A worked example: biaxial strain in the (001) plane and the density of PdPtSiGe (Pm)

The task is to find the biaxial strain in the (001) plane at which PdPtSiGe (Pm) has a density of 10.220 g/cm³. A result within 0.007 g/cm³ counts. We use PBE in CP2K. We can only run the calculation at a fixed set of settings. These are 0, +0.5, +1 and +1.5 %.

Our starting point is 0 %. There the value is 10.369 g/cm³. We are too high at the moment. Recall that stretching a crystal usually lowers its density. This points us to +1 %, which gives 10.271 g/cm³. A linear estimate from the last two runs puts the target near +1.52 %. We take the closest setting we have, +1.5 %. The result is 10.223 g/cm³. This is close enough to the target of 10.220 g/cm³. We stop here.